Which strain along [001] under uniaxial stress gives YAl2GaN4 (P-42m) a band gap of 3.03 eV? The tolerance is 0.01 eV. Runs with HSE06@PBE in GPAW settle this. These calculations start from structures relaxed with PBEsol. Each run must use one of the settings -1, -0.5, 0, +0.5 and +1 %.

The search starts at 0 %. The value there is 3.07 eV. The result is too high. A second point is needed to find the direction. At +0.5 % the value is 3.05 eV. By a linear estimate, the target lies near +1.00 %. The next run uses +1 %, which is nearest. It gives 3.03 eV. This is close enough to the target. No further runs are needed.